**Worked example: searching crystals of space group P31m for a target bulk modulus**

Our goal is a crystal with a bulk modulus of 26.27 GPa, allowing 1.00 GPa either way. There are 10 crystals of space group P31m to choose from, and each calculation, done with PET-OMat-S+D3(BJ) in UPET, covers one of them.

From earlier calculations we already know the mean nearest-neighbour distance of every candidate:

| candidate | mean nearest-neighbour distance (Å) |
|---|---|
| Hf3Se5S | 2.61 |
| Mg3Zn3TeSe5 | 2.50 |
| MgCd6Hg5Te6S6 | 2.63 |
| Zn6TeS5 | 2.35 |
| Mg5Cd6HgTe6S6 | 2.61 |
| Al3In3SbAs3P2 | 2.49 |
| MgZn3Be2Se6 | 2.33 |
| MgSn2I3Br3 | 2.85 |
| Ga3In3SbP5 | 2.44 |
| Mg3Zn3Te5Se | 2.62 |

For crystals of space group P31m, earlier results show the mean nearest-neighbour distance and the bulk modulus mostly moving in opposite directions, so a larger mean nearest-neighbour distance suggests a lower bulk modulus. That guides our choice.

1. Starting with Zn6TeS5, we get 69.48 GPa.
2. That's above the target. Next is MgSn2I3Br3, whose mean nearest-neighbour distance is larger at 2.85 Å, and it gives 25.76 GPa.

So this crystal is the one we were looking for.